### Tuning the work function of HfN (rock salt) by thickness of a film with (001) faces

At which thickness of a film with (001) faces does the work function of HfN (rock salt) reach 2.263 eV, within 0.004 eV? I answer this question with calculations using PBE in Quantum ESPRESSO 7.5. Calculations are available only at the following settings: 6.8, 11.3, 15.9 and 20.4 Å.

At 20.4 Å, the starting point, the result is 2.215 eV. I began at one end of the range of settings, and the result there was too low. All remaining candidates lie on the opposite side, so the second run uses 15.9 Å. It gives 2.234 eV. The direction was right, the distance too small. Going on to 11.3 Å, I find 2.265 eV. This meets the target of 2.263 eV within the tolerance, which concludes the search.

For reference, I collect every run from this section in the following table, in the order in which they were carried out.

| thickness (Å) | work function (eV) |
|---|---|
| 20.4 | 2.215 |
| 15.9 | 2.234 |
| 11.3 | 2.265 |